Finding the biaxial strain in the (11-20) plane that gives In2SbP (R3m) the wanted mean nearest-neighbour distance

Goal: find the biaxial strain in the (11-20) plane that brings the mean nearest-neighbour distance of In2SbP (R3m) to 2.626 Å, give or take 0.001 Å. Method: PET-OMAD-S, code: UPET. The setup allows runs at -0.8, 0, +0.8 and +1.6 % and at nothing in between.

The first run, at 0 %, gives 2.617 Å.

The value so far is too low. Since stretching a crystal usually moves its atoms apart, the next setting to try is +0.8 %, which gives 2.626 Å.

That is close enough to 2.626 Å to count, so the search ends after two runs.